## Biaxial strain in the (0001) plane needed for the target mean nearest-neighbour distance of TiMoN2 (P6_3/mmc)

We look for the biaxial strain in the (0001) plane at which TiMoN2 (P6_3/mmc) has a mean nearest-neighbour distance of 2.1200 Å, within 0.0020 Å. All runs use PET-OMAD-S in UPET 0.3.1. Calculations can be run at -2, -1, 0, +1 and +2 % and at no other settings.

At 0 %, the first run gives 2.1282 Å.

So far the result is too high, and stretching a crystal usually moves its atoms apart. The search therefore moves to −1 %, giving 2.1192 Å.

This is within tolerance of the target, so the search ends.